The question here is which of 14 crystals that contain aluminium reaches a longitudinal speed of sound of 5.876 km/s, give or take 0.100 km/s. We calculated the longitudinal speed of sound one candidate at a time, using PET-OMat-S in UPET. The table below lists the mean atomic mass of each candidate, which we already know.

```
candidate    structure  mean atomic mass (u)
Al2GaAs2P           Cm                 50.75
Al3NiRu           I4mm                 48.14
Al2Ga3InN6        C2/m                 38.50
Li2TiAl        Heusler                 22.18
AlCu            P4/mmm                 45.26
AlGaIn2N4        P-42m                 47.80
Al5Sb4P           Imm2                 65.29
AlGa2TlP4           Pm                 61.84
Al2Ga2InSb5        R3m                 91.70
Mn2ZnAl         P4/mmm                 50.56
Ga3AlN4          P-43m                 36.52
Al4Sb3As           R3m                 68.52
TiAl5AgMo       P4/mmm                 48.32
Zn4Al5Au            Cm                 59.34
```

Earlier results for crystals that contain aluminium show that those with a higher mean atomic mass mostly have a lower longitudinal speed of sound. We used this to guide which candidate to try. For Zn4Al5Au, our first candidate, we get a longitudinal speed of sound of 4.039 km/s. The result is too low. Ga3AlN4, with a mean atomic mass of 36.52 u, is a candidate with a lower mean atomic mass, and it gives 7.781 km/s. A linear estimate based on the last two results gives a mean atomic mass of about 48.14 u. Of the remaining crystals, Al3NiRu is closest at 48.14 u, and its result is 6.802 km/s. This is higher than we want, so we went to Al2GaAs2P, whose mean atomic mass of 50.75 u is higher. We get 5.794 km/s. So this is the crystal we were looking for.